Which of the point defects in crystals that contain hafnium has the defect formation energy I am after

Question for this entry: which of the 8 point defects in crystals that contain hafnium reaches a defect formation energy of 0.91 eV (within 0.20 eV)? Each candidate gets its own MACE-MPA-0 calculation in MACE 0.3.16.

I collected the maximum shift of a host atom of the candidates from earlier calculations:

```
candidate   crystal structure                                                              defect  max. shift of a host atom (Å)
HfZn2SnO6                  R3                                 Sn-on-Hf antisite, cell of 40 atoms                           0.15
HfO2                 P4_2/nmc  O vacancy, +1% biaxial strain in the (001) plane, cell of 23 atoms                           0.15
HfNbC2                   R-3m                                         C vacancy, cell of 27 atoms                           0.12
HfSiGe2O8                  P2                          Ge vacancy (site 1 of 2), cell of 23 atoms                           0.26
Hf4Te4SeS3                  –            Se-on-Te antisite (site 1 of 2), sheet, cell of 36 atoms                           0.05
Zr2HfTiO8                  Pm                           O vacancy (site 6 of 8), cell of 23 atoms                           0.22
HfTi2GeO8                Cmm2                           O vacancy (site 2 of 4), cell of 23 atoms                           0.30
Zr4HfN5                  I4/m                                    N interstitial, cell of 31 atoms                           0.28
```

From what I have seen before for point defects in crystals that contain hafnium, the maximum shift of a host atom and the defect formation energy tend to rise together. I pick candidates on that basis.

Starting with the Se-on-Te antisite in Hf4Te4SeS3, I get a defect formation energy of −0.70 eV. To bring the value up I chose the C vacancy in HfNbC2, whose maximum shift of a host atom of 0.12 Å is larger. Its result is 0.81 eV. That matches 0.91 eV within tolerance, so I have my crystal.